The band gap of crystals that contain zinc: a search for a given value

Of 12 crystals that contain zinc, the aim was to identify one with a band gap of 2.23 eV, to within 0.20 eV. The band gap was obtained with LDA in CP2K 2026.2, candidate by candidate. Prior to these calculations, PBEsol had been used to relax the crystal structures.

The following table lists the known mean atomic mass of each candidate.

| candidate | mean atomic mass (u) |
|---|---|
| Zn3AlAg3Sn (Pm) | 83.2 |
| CaZnSi2O6 (C2/c) | 25.8 |
| Zn4CdSeS4 (R3m) | 58.1 |
| TiZnIn2N4 (P-6m2) | 49.9 |
| Na2CaZnF6 (P4/mmm) | 26.5 |
| MgZnHgS3 (P3m1) | 64.4 |
| MgZnAl4O8 (F-43m) | 23.3 |
| Mn2ZnAl (P4/mmm) | 50.6 |
| ZnPbB4 (Pmmm) | 52.6 |
| Na6ZnSn2 (C2/m) | 49.0 |
| Zn4Cd2Hg2P4BrCl3 (Fmm2) | 74.9 |
| Cu2ZnSnSe4 (I-4) | 78.4 |

Among crystals that contain zinc, earlier results had shown that a higher mean atomic mass was mostly accompanied by a smaller band gap. I used this to choose the next candidate.

Starting with MgZnAl4O8, the band gap was found to be 4.38 eV.

The value exceeded the target, and Na6ZnSn2, whose mean atomic mass of 49.0 u was higher, was calculated next. It gave 0.00 eV.

Since the result was too low, the next candidate was chosen with a lower mean atomic mass. This was CaZnSi2O6 (25.8 u), which gave 4.10 eV.

Since the result was too high, the next candidate was chosen with a higher mean atomic mass. This was Na2CaZnF6 (26.5 u), which gave 3.77 eV.

No candidate was found to meet the requirement. From the computed values and the search rule, the mean atomic mass of the wanted crystal was expected to lie between 26.5 u and 49.0 u. None of the candidates not yet calculated fell there. The best result remained 3.77 eV, obtained for Na2CaZnF6, after four runs in total.